Finding a crystal with a chosen cohesive energy among crystals of space group R3m

The aim is to find which of 8 crystals of space group R3m has a cohesive energy of 4.89 eV/atom to within 0.07 eV/atom. Candidates are taken one at a time and calculated with AFQMC in the unnamed plane-wave code. The crystal structures had been relaxed with HSE06+D3 before these calculations. The mean atomic mass is known beforehand for all candidates and is given in the following table.

| candidate | mean atomic mass (u) |
|---|---|
| InBiS3 | 84.0 |
| InBiTe3 | 141.3 |
| AuCN | 74.3 |
| InBiSe3 | 112.1 |
| SeCO | 35.7 |
| CSO | 20.0 |
| CuCN | 29.9 |
| TeCO | 51.9 |

In crystals of space group R3m, as earlier results show, the cohesive energy mostly decreases as the mean atomic mass becomes higher. This served as our guide in the search.

The search begins with InBiSe3. Its cohesive energy is 3.14 eV/atom. The last result falls short, so we go to SeCO, where the mean atomic mass is lower (35.7 u). The calculation gives 4.62 eV/atom. A linear estimate from the last two results gives a mean atomic mass of about 21.8 u. The closest remaining candidate is CSO, at 20.0 u. It gives 4.94 eV/atom. This is within the tolerance of the target value, so this crystal is the one we wanted and no further candidates need to be checked.